## Searching crystals that contain barium for a set minimum direct gap

The task was to find, among 11 crystals that contain barium, one whose minimum direct gap was 4.236 eV within 0.100 eV. Candidates were calculated one at a time with revPBE in GPAW. All structures had first been relaxed with PBE.

The mean atomic mass was already known for each candidate and is listed below.

```
candidate	structure	mean atomic mass (u)
Ba3HfTi2O9	Cmmm	55
BaCaZr2O6	Cmmm	46
Ba2TaBiO6	C2/m	76
BaMgC2O6	R-3m	28
Ba4ZrHf2TiO12	I4mm	62
BaSnF6	R-3	46
Ba2SrZr3O9	Amm2	52
BaSrZr2O6	Amm2	50
Ba2ZnBiAs	Ima2	125
Ba2TiSnO6	P4mm	54
BaF2	Pnma	58
```

The choice was guided by earlier results for crystals that contain barium: a higher mean atomic mass mostly went with a smaller minimum direct gap.

We started with BaCaZr2O6, which gave 3.357 eV. This was too low, so the next candidate had a lower mean atomic mass: BaMgC2O6, at 28 u. It gave 4.184 eV. This was the crystal the search had been looking for, found after two runs.